The aim was to find the share of O replaced by As at which Ta2O5 (Pmmn) has a distance to the site's neighbours of 2.4028 Å, to within 0.0060 Å, using r2SCAN+D3(BJ)-ATM calculations in the unnamed code. Calculations are available only at 0, 2.5, 5 and 10 %, so the answer is limited to these settings.

The first run, at 0 %, gives 1.8976 Å. With the first run at an extreme setting giving too low a value, there was only one way to go, and 5 % was run next, giving 2.4061 Å. The result falls within the tolerance, so no further runs are needed. In total the search took two runs.